**Control of the ionisation energy of PbS (rock salt) by the thickness of a film with (001) faces**

Calculations with HSE06@PBE in GPAW are used to find the thickness of a film with (001) faces that brings the ionisation energy of PbS (rock salt) to 4.64 eV, within 0.01 eV. The crystal structures were relaxed with PBEsol beforehand. Calculations are available only at the following settings: 5.9, 8.9, 11.8 and 14.8 Å.

A first run is made at 5.9 Å. It gives 4.70 eV. Because the first setting lay at the limit of the range and the value came out too high, only one side is left to search. The run at 8.9 Å gives 4.67 eV.

The change was in the right direction but too small. Going on to 11.8 Å gives 4.64 eV. This is within the tolerance, which ends the search after three runs.